We look for the strain along [0001] under uniaxial stress that brings the volume per atom of InAlN2 (R-3m) to 10.208 Å³, with a tolerance of 0.008 Å³. Each run uses LDA in VASP. Only the settings 0, +0.75, +1.5 and +2.25 % are available for runs.

A first calculation at +0.75 % gives 10.253 Å³. So far the result is too high. We know that stretching a crystal usually gives it more volume. This tells us which side to search, and the next run uses 0 %, which gives 10.203 Å³. With this result the search is complete.